# Finding the biaxial strain in the (001) plane that gives HfO2 (P4_2/nmc) a chosen density

For HfO2 (P4_2/nmc), we look for the biaxial strain in the (001) plane that brings the density to 10.277 g/cm³, allowing a tolerance of 0.040 g/cm³. Each run is a PBEsol calculation in VASP. Keep in mind that runs are possible at 0, +1.5, +3 and +4.5 % and at no other settings.

The first run, at 0 %, gives 10.798 g/cm³.

We know that stretching a crystal usually lowers its density. With the current value too high, this points to +1.5 % as the next setting, and the run there gives 10.540 g/cm³.

A linear estimate from the last two runs points to about +3.0 %. The nearest setting we can use is +3 %, and it gives 10.284 g/cm³.

The result is within the tolerance of the target value, so no further runs are needed. In total the search took three runs.